### Finding the number of layers at which SnO (P4/nmm) reaches a target band gap

The aim here is to find the number of layers at which the band gap of SnO (P4/nmm) equals 0.43 eV to within 0.10 eV. The calculations use rev-vdW-DF2 as implemented in VASP. Calculations are available only at 1, 2, 3 and 5 layers.

The first run, at 1 layer, gives 3.03 eV. A value that is too high at the extreme setting of the range leaves only one direction open. The search continued with 2 layers and obtained 1.22 eV.

Moving further in the same direction, to 3 layers, gives 0.72 eV. The last step went in the right direction but not far enough, so the next run is made further on, at 5 layers. It gives 0.41 eV. This lies within the tolerance, and the search ends after four runs.